Calculations with SevenNet-l3i5+D3(BJ) in SevenNet were made, one candidate at a time, to find which of 12 films with (11-20) faces had a surface energy of 0.608 J/m² within 0.050 J/m². Earlier calculations had already given the mean nearest-neighbour distance of every candidate. These values are listed below.

```
candidate	crystal structure	film	mean nearest-neighbour distance (Å)
KSrCO3F(11-20)	P-6m2	13.1 Å	1.832
In2AsP(11-20)	R3m	8.6 Å	2.573
CdAs2O6(11-20)	P-31m	7.3 Å	1.850
GaAlP2(11-20)	R3m	7.8 Å	2.330
CsGeCl3(11-20)	R3m	11.6 Å	2.625
ScInCdO4(11-20)	R3m	5.1 Å	2.064
LiTaO3(11-20)	R3c	10.3 Å	1.907
CuScO2(11-20)	P6_3/mmc	8.0 Å	1.885
Zn4Se3S(11-20)	R3m	7.9 Å	2.369
GaInAsP(11-20)	R3m	4.1 Å	2.403
Al2O3(11-20)	R-3	4.8 Å	1.753
RbSbF6(11-20)	R-3	7.7 Å	2.031
```

Among films with (11-20) faces, earlier results had shown that the surface energy was mostly lower where the mean nearest-neighbour distance was larger. The candidates were picked with this in mind. The search began with LiTaO3(11-20), which gave 1.513 J/m². Too high, so the search moved to a larger mean nearest-neighbour distance, choosing Zn4Se3S(11-20) at 2.369 Å. It gave 0.609 J/m². The crystal sought had been found, after two runs.